### A target substitution energy among silicon-doped crystals

This search looks through 12 silicon-doped crystals for a substitution energy of 0.949 eV, within 0.100 eV. I ran PET-OMat-S calculations in UPET for one candidate after another.

Earlier calculations provide the change in volume per atom for all candidates. I list them here.

```
candidate   crystal structure                                                               defect  change in volume (%)
ZnAl6                    R-3m                                           Si-doped, cell of 28 atoms                  -0.5
Al3Ga2InP6                 Cm                                           Si-doped, cell of 36 atoms                  -0.7
Ga3In3As5P                 R3                                           Si-doped, cell of 48 atoms                  -1.2
BN                     Cmc2_1  Si-doped, +1% biaxial strain in the (11-20) plane, cell of 32 atoms                   2.5
Hf2Ru2AsP                 P-6                                           Si-doped, cell of 36 atoms                  -0.3
ZnAl                     R-3m                                           Si-doped, cell of 32 atoms                  -0.4
Ba2TaBiO6                 R-3                                           Si-doped, cell of 40 atoms                  -0.3
GaIn2BiP2                P3m1                                           Si-doped, cell of 24 atoms                  -3.6
SrAlSnH                  P3m1                                           Si-doped, cell of 36 atoms                  -1.7
Ga3InP4                   R3m   Si-doped, +3% biaxial strain in the (0001) plane, cell of 32 atoms                  -0.3
Al6AsP5                    Cm                                           Si-doped, cell of 36 atoms                   1.0
Ga7Sb3As3P                 P1                                           Si-doped, cell of 28 atoms                  -0.1
```

For silicon-doped crystals, earlier results show that a larger change in volume per atom mostly goes with a higher substitution energy, and I choose the next candidate on that basis. Starting candidate: Si-doped Ga3In3As5P, result 0.318 eV. The result is below the target. Next came Si-doped Al3Ga2InP6, with a larger change in volume per atom of -0.7 %, which gave 0.610 eV. A straight line through the last two results puts the target at a change in volume per atom of about -0.1 %. Of the remaining candidates, Si-doped Ga7Sb3As3P comes nearest (-0.1 %), and it gave 0.902 eV. That matches the target of 0.949 eV within the tolerance, so this is the crystal I was after.